A lattice parameter a of 4.080 Å, within 0.050 Å, is sought among 9 crystals with the wurtzite structure. Candidates are calculated one after another with PET-OMAD-S+D3(BJ) in UPET. For all candidates, the mean atomic mass is known in advance. The values are as follows.

```
candidate  mean atomic mass (u)
HgSe                      139.8
AlN                        20.5
AgBr                       93.9
BN                         12.4
GaSb                       95.7
InN                        64.4
CdSe                       95.7
ZnS                        48.7
ZnSe                       72.2
```

The search was guided by earlier results for crystals with the wurtzite structure. In these, the lattice parameter a is mostly larger where the mean atomic mass is higher. The first candidate is AlN. Its lattice parameter a is 3.096 Å. This lies below the target. A higher mean atomic mass is needed. AgBr has 93.9 u and gives 4.342 Å. A linear estimate from the last two results gives a mean atomic mass of about 78.5 u. The closest remaining crystal is ZnSe, at 72.2 u. Its result is 3.933 Å. Of the values computed in three runs, the one for ZnSe (3.933 Å) came closest. By those results and the search rule, the wanted crystal should have a mean atomic mass between 72.2 u and 93.9 u. No untried candidate falls there, so the search ends without a result.